This memo describes a search for the biaxial strain in its plane at which BiSbTe2Se (single layer) has a film height of 6.90 Å, with a tolerance of 0.02 Å. The calculations use PBEsol in Quantum ESPRESSO 7.5. Calculations are available only at the following settings: -3, -1.5, 0, +1.5 and +3 %.

An initial run is made at 0 % and gives 7.12 Å. The result lies above the target. To establish the direction, a second run is carried out at +1.5 %, which yields 7.00 Å. The linear estimate based on the last two runs is approximately +2.7 %. The closest setting that can be used is +3 %, and it yields 6.89 Å. This is within the tolerance of the target, and the search ends.